# Search among crystals that contain tantalum for a given density of states near the Fermi level

Of 13 crystals that contain tantalum, one is sought whose density of states near the Fermi level comes to 1.208 states/eV per atom, within 0.040 states/eV per atom. Each candidate is calculated in turn with rSCAN in GPAW. The crystal structures were relaxed with PBEsol beforehand. The table lists the known mean atomic mass of every candidate.

```
candidate	mean atomic mass (u)
TaVSi2Ge2 (C2)	72.2
TaCo6W (P-6m2)	89.8
TiTaC2 (R-3m)	63.2
TiTaSi2Ge2 (C2)	71.7
ZrTa2 (I4/mmm)	151.0
HfTaC2 (P4/mmm)	95.9
TaMo2CN2 (P-6m2)	68.8
Hf3Ta2 (P3m1)	179.5
TaSiC2 (P6_3mc)	58.3
Ta2NbSi6 (C222)	69.3
Ti3Ta2 (P3m1)	101.1
Ta3NiSi4 (Pm)	89.2
TaW2CN2 (P-6m2)	98.1
```

Among crystals that contain tantalum, a higher mean atomic mass has mostly gone with a higher density of states near the Fermi level in earlier results, and the search uses this as a guide.

The search starts with TiTaC2, which gives 0.279 states/eV per atom.

The result is too low. A crystal with a higher mean atomic mass follows, ZrTa2 at 151.0 u, and gives 1.190 states/eV per atom.

This crystal meets the target of 1.208 states/eV per atom within the tolerance and is the one that was looked for.